Finding the biaxial strain in the (010) plane that gives Ta2VW3C6 (Cm) a chosen density

The question was at which biaxial strain in the (010) plane the density of Ta2VW3C6 (Cm) reached 13.72 g/cm³, within 0.03 g/cm³. We answered it with r2SCAN calculations in VASP. Runs were possible only at -3, -2, -1 and 0 %.

At 0 %, the first run gave 13.48 g/cm³. We had a value that was too low. The physics was clear: stretching a crystal usually lowers its density. So -1 % came next. Its result was 13.71 g/cm³. The target was 13.72 g/cm³, and this result fell within the tolerance. The search ended.